For TiRu (CsCl type), the biaxial strain in the (001) plane is varied until the Drude plasma energy is 4.90 eV within 0.01 eV. All runs use PBEsol in GPAW 26.7.0. Calculations can be run at -0.5, 0, +0.5 and +1 % only.

At 0 % the result is 4.93 eV. Too high. With one run the direction is unknown, so a second run is made at +1 %: 4.86 eV. By a straight line through the last two runs, the target lies near +0.43 %. At +0.5 %, the nearest available setting, the result is 4.89 eV. The result is within the tolerance, and the search stops.